Matching a required ionisation energy within a set of films with (010) faces

This record covers a search among 9 films with (010) faces for an ionisation energy of 7.6 eV within 0.1 eV. The ionisation energy of each candidate was calculated individually, using r2SCAN in the unnamed code. From earlier calculations, the band gap was available for every candidate:

| candidate | crystal structure | film | band gap (eV) |
|---|---|---|---|
| LuTaO4(010) | Pc | 10.1 Å | 4.170 |
| ZnCd2Hg3Te3S3(010) | Cm | 6.5 Å | 1.274 |
| MgZn2O3(010) | Imm2 | 14.7 Å | 2.114 |
| AlGa3PN3(010) | Cm | 5.0 Å | 1.713 |
| GaInAsP(010) | Cm | 10.3 Å | 1.542 |
| InCdAgSe3(010) | Cm | 4.3 Å | 1.779 |
| Mg2Cd3Te3Se2(010) | Cm | 6.7 Å | 2.313 |
| AlGaInP3(010) | Imm2 | 4.0 Å | 2.058 |
| Al2GaAsP2(010) | Imm2 | 3.9 Å | 2.376 |

Among films with (010) faces, earlier data showed band gap and ionisation energy mostly rising together: a larger band gap usually meant a higher ionisation energy. Candidates were picked accordingly.

Run one was done for AlGa3PN3(010) and gave 5.5 eV. Since the value fell short of the target, LuTaO4(010) was chosen for its larger band gap of 4.170 eV. The result was 7.6 eV. This crystal matched the requirement, and the search ended after two runs.